The question addressed here is which of 10 films with (010) faces has a surface energy of 0.712 J/m², within 0.080 J/m². The surface energy is calculated with PBE in SIESTA for one candidate at a time.

The table below gives the mean nearest-neighbour distance of the candidates, taken from earlier calculations.

```
candidate       crystal structure    film  mean nearest-neighbour distance (Å)
Ta2O5(010)                   Pmmn  13.0 Å                                1.922
Li2AlGaO4(010)               C2/m   7.2 Å                                1.926
HfTiN2(010)                  Pmmn   8.8 Å                                2.126
Li2PdO2(010)                 Immm   5.7 Å                                1.959
Ni2SiGe(010)               Pmc2_1   5.8 Å                                2.297
NbWMo(010)                   Fmm2   4.6 Å                                2.631
WMo(010)                     Cmmm  13.5 Å                                2.700
Ba2LaTaO6(010)               C2/m  12.1 Å                                2.175
NiPtSiGe(010)              P2_1/m   5.4 Å                                2.343
VPt2(010)                    Immm   9.5 Å                                2.656
```

Previous results for films with (010) faces suggest a common trend: where the mean nearest-neighbour distance is larger, the surface energy is mostly higher as well, and the search draws on this.

The search begins with NbWMo(010), whose surface energy comes out as 2.843 J/m². Since this is too high, a crystal with a smaller mean nearest-neighbour distance is taken next: Ta2O5(010), with a mean nearest-neighbour distance of 1.922 Å, which gives 0.679 J/m². This is accordingly the crystal that the search set out to find.